Crystals that contain silver screened by bulk modulus

This search goes through 8 crystals that contain silver to find a bulk modulus of 42 GPa, within 3 GPa. One candidate is calculated at a time, using PET-OMAD-S in UPET. Known values of the volume per atom, from earlier calculations, are listed for each candidate below.

```json
[
  {"candidate": "Al4CuAg", "structure": "P4/mmm", "volume per atom (Å³)": 17.31},
  {"candidate": "In3AgAu2", "structure": "R3m", "volume per atom (Å³)": 22.43},
  {"candidate": "Mg3Ag13", "structure": "P4mm", "volume per atom (Å³)": 16.84},
  {"candidate": "CuAg", "structure": "P4/mmm", "volume per atom (Å³)": 14.02},
  {"candidate": "Ag9Pd5", "structure": "P3m1", "volume per atom (Å³)": 15.84},
  {"candidate": "BaAgSb", "structure": "P6_3/mmc", "volume per atom (Å³)": 30.45},
  {"candidate": "Zn3Ag5", "structure": "Amm2", "volume per atom (Å³)": 15.55},
  {"candidate": "AlGaAg2Se4", "structure": "I-4", "volume per atom (Å³)": 24.18}
]
```

The search relies on a trend seen in earlier results for crystals that contain silver. Those with a larger volume per atom mostly have a lower bulk modulus. Zn3Ag5 is calculated first. The result is 110 GPa. The result is above the target. A crystal with a larger volume per atom is next, AlGaAg2Se4 at 24.18 Å³, and it gives 58 GPa. Too high. The search moves to a larger volume per atom and takes BaAgSb (30.45 Å³). Its result is 41 GPa. This is the crystal the search was aiming for.